# Target electron affinity in films with (110) faces

Candidates: 10 films with (110) faces. Target electron affinity 3.9 eV ± 0.1 eV. One calculation per candidate, SCAN, VASP. Geometry from a prior relaxation with PBE. Earlier calculations give the following band gap for the candidates.

\begin{tabular}{lrrr}
\hline
candidate & crystal structure & film & band gap (eV) \\
\hline
GaSb(110) & – & 11 Å, Sb at the surface & 0.5 \\
MgSiN2(110) & I-42d & 9.8 Å & 3.0 \\
KAg3Se2(110) & C2/m & 8.5 Å & 2.2 \\
HgTe(110) & zinc blende & 4.7 Å & 1.3 \\
SiGe(110) & zinc blende & 7.9 Å, H-capped & 1.5 \\
CsKF2(110) & P4/mmm & 11.7 Å & 5.2 \\
KCl(110) & rock salt & 13.5 Å & 5.1 \\
AlN(110) & zinc blende & 6.2 Å & 2.9 \\
TiSnO4(110) & I4\_1md & 9.5 Å & 2.8 \\
CdTe(110) & zinc blende & 11.7 Å & 1.5 \\
\hline
\end{tabular}

Guide for the search: in earlier results for films with (110) faces, electron affinity mostly falls as band gap rises, a larger band gap going with a smaller electron affinity.

1. The first candidate, GaSb(110), gives 4.2 eV.
2. Too high, so the search moves to a larger band gap. SiGe(110), with 1.5 eV, gives 3.3 eV.
3. A line through the last two points gives band gap near 0.8 eV. HgTe(110), at 1.3 eV, is nearest. Result 3.9 eV.

This is the crystal sought. Search closed.